Which of 9 crystals that contain oxygen has an elastic constant C44 of 52.75 GPa, within 1.00 GPa? The elastic constant C44 is calculated for one candidate at a time, with WC in Quantum ESPRESSO. The mean nearest-neighbour distance of each candidate is known from earlier calculations and is listed below.

```
candidate,mean nearest-neighbour distance (Å)
KAlO2 (Fd-3m),2.13
SrHfO3 (cubic perovskite),2.23
Au2O (Pn-3m),2.03
SrTiO3 (cubic perovskite),2.11
SiO2 (P3_121),1.62
SrZrO3 (cubic perovskite),2.24
SrSnO3 (cubic perovskite),2.20
CsAlO2 (Fd-3m),2.16
RbAlO2 (Fd-3m),2.14
```

Within crystals that contain oxygen, those with a larger mean nearest-neighbour distance have mostly shown a higher elastic constant C44 in earlier results, and this guides the search.

1. The first candidate is CsAlO2, and its elastic constant C44 comes out as 76.85 GPa.
2. Too high. A smaller mean nearest-neighbour distance should help, so SrTiO3 (2.11 Å) comes next and yields 113.64 GPa.
3. Contrary to the rule of thumb, SrTiO3 took the value further from the target. The mean nearest-neighbour distance is clearly not all that counts, and the search continues. Since the value is too high, we turn to SiO2, with a smaller mean nearest-neighbour distance of 1.62 Å. The result is 52.69 GPa.

That matches the target of 52.75 GPa, so this is the crystal that was sought.